Among 8 crystals that contain selenium, a crystal with an effective electron mass of 0.149 mₑ, within 0.020 mₑ, was sought by calculating the effective electron mass of one candidate after another with RPBE+D3 in GPAW. The crystal structures used in these calculations had previously been relaxed with PBE+D3(BJ). Earlier calculations give the band gap for each candidate, as shown below.

| candidate | structure | band gap (eV) |
|---|---|---|
| In4Se3S | Pmn2_1 | 0.596 |
| GaInSe2 | C2/m | 0.741 |
| Ga2In2TeSe3 | P3m1 | 0.346 |
| Ga4In4Se5S3 | P3m1 | 0.691 |
| Ga8Se5S3 | P3m1 | 1.159 |
| Sb2Se3 | Pnma | 0.822 |
| Al8Se5S3 | P3m1 | 1.331 |
| Ga8SeS7 | P3m1 | 1.553 |

Earlier results for crystals that contain selenium show that those with a larger band gap mostly have a larger effective electron mass, and this trend guided the choice.

The initial candidate, Ga8SeS7, has a calculated effective electron mass of 0.610 mₑ.

Too high a value calls for a smaller band gap, so Sb2Se3, with 0.822 eV, follows and gives 0.177 mₑ.

From the last two results, a linear estimate points to a band gap of about 0.775 eV. Among the crystals not yet calculated, GaInSe2 lies nearest, at 0.741 eV, and gives 0.194 mₑ.

The outcome for GaInSe2 runs counter to the expected trend, so the band gap cannot be the sole guide. As the value is above the target, Ga4In4Se5S3 is chosen next for its smaller band gap of 0.691 eV, and it gives 0.136 mₑ.

This crystal is therefore the one that was sought, and the search ended there.